In this exercise, the pressure is varied until the mean nearest-neighbour distance of Si3Ge2 (Cm) equals 2.3841 Å within 0.0010 Å. The values are calculated with PBE using GPAW. The admissible settings for a run are 0, 1, 2 and 3 GPa. No other values can be treated.

A first calculation at 3 GPa gives a value of 2.3658 Å. We know from physics that pressure usually brings the atoms closer together. With the present value too low, the appropriate next setting is 2 GPa, and the calculation there gives 2.3745 Å. A straight line through the last two runs reaches the target at about 0.9 GPa. The nearest available setting is 1 GPa, which gives 2.3837 Å. This value is close enough to 2.3841 Å, and the search is complete after three runs.